Using PBE+D3(BJ) in ABINIT, we calculate the minimum direct gap of 11 crystals of three elements one by one until one comes within 0.200 eV of 4.847 eV. We relaxed the structures with PBE first and then ran the calculations on them. Here are the candidates with their known mean atomic mass:

```
candidate	structure	mean atomic mass (u)
Si2N2O	Cmc2_1	20.0
Si5SnC6	P3m1	27.6
GaAlP2	P3m1	39.7
Si5GeC6	P31m	23.8
Ga2AsP	R3m	61.3
MgZnO2	P3m1	30.4
MgZn2S3	P3m1	41.9
GaAlAs2	P3m1	61.6
RbNaF2	R-3m	36.6
GaAlP2	R3m	39.7
Mg3ZnO4	Pm-3m	25.3
```

To choose among the candidates, we lean on earlier results for crystals of three elements. In those, a higher mean atomic mass mostly came with a smaller minimum direct gap. The first candidate, GaAlAs2, gives 0.746 eV. That is too low, so we pick a crystal with a lower mean atomic mass next: Mg3ZnO4, whose mean atomic mass is 25.3 u. It gives 3.185 eV. The result is below the target, so we move to a lower mean atomic mass and try Si2N2O, at 20.0 u. It gives 4.927 eV. This crystal meets the target of 4.847 eV within the tolerance, and the search ends.